# GaN (wurtzite) and its minimum direct gap: a scan of biaxial strain in the (0001) plane

This entry records a search for the biaxial strain in the (0001) plane that brings the minimum direct gap of GaN (wurtzite) to 1.96 eV, with a tolerance of 0.01 eV. Each run uses AM05 in ABINIT 10.8.3. All structures used here had previously been relaxed with PBEsol. Runs can be carried out at -1.5, -0.75, 0, +0.75 and +1.5 %, and nowhere in between.

A first run at +0.75 % yields 1.90 eV. The result falls short of the target, and a second point is needed to see which way to go. At -0.75 % the value is 1.99 eV. A straight line through the last two runs reaches the target at about -0.25 %. The nearest available setting is 0 %, which gives 1.96 eV. This meets the target within the tolerance, so the search is complete after three runs.

All runs described above are listed below in the order in which they were carried out.

\begin{tabular}{lr}
\hline
strain (\%) & minimum direct gap (eV) \\
\hline
0.75 & 1.90 \\
-0.75 & 1.99 \\
0 & 1.96 \\
\hline
\end{tabular}